The exercise asked which of 13 films that contain selenium had an ionisation energy of 5.82 eV, within 0.05 eV. The ionisation energy was calculated with PBE in Quantum ESPRESSO, one candidate at a time.

Earlier calculations had given the band gap for every candidate. These values are collected in the following table.

| candidate | crystal structure | film | band gap (eV) |
|---|---|---|---|
| ZnHgSe2(11-20) | P3m1 | 4.2 Å | 1.921 |
| ZnHg4Se5(11-20) | R3m | 6.5 Å | 0.810 |
| CaSe(110) | rock salt | 4.2 Å | 2.535 |
| ZnSe(11-20) | wurtzite | 6.1 Å | 2.227 |
| Mg3Zn3Se5S(010) | Cm | 18.5 Å | 1.963 |
| GaCuSeS(010) | Cc | 3.9 Å | 1.957 |
| CuBiTeSe(010) | Pmc2_1 | 8.7 Å | 0.197 |
| Pb3SeS2(11-20) | P-3m1 | 8.6 Å | 1.336 |
| ZnCdSe2(11-20) | P3m1 | 4.2 Å | 2.353 |
| Cd4Te3Se(11-20) | R3m | 6.9 Å | 1.405 |
| Pb3TeSeS(11-20) | P3m1 | 8.9 Å | 1.226 |
| SiSnSeO3(100) | – | 9 Å, Se at the surface | 0.464 |
| GaPSe4(100) | I-4 | 12.0 Å | 1.321 |

The choice was guided by earlier results for films that contain selenium: among them, a larger band gap mostly came with a higher ionisation energy.

1. For the first candidate, Cd4Te3Se(11-20), the calculation gave 5.37 eV.
2. Since the value was below the target, the search moved to a larger band gap with Mg3Zn3Se5S(010), at 1.963 eV, which gave 5.97 eV.
3. Drawing a straight line through the last two results, we estimated that the target lay at a band gap of about 1.824 eV. The closest remaining candidate was ZnHgSe2(11-20) (1.921 eV), which gave 5.82 eV.

This crystal met the target within the tolerance, and the search ended after three runs.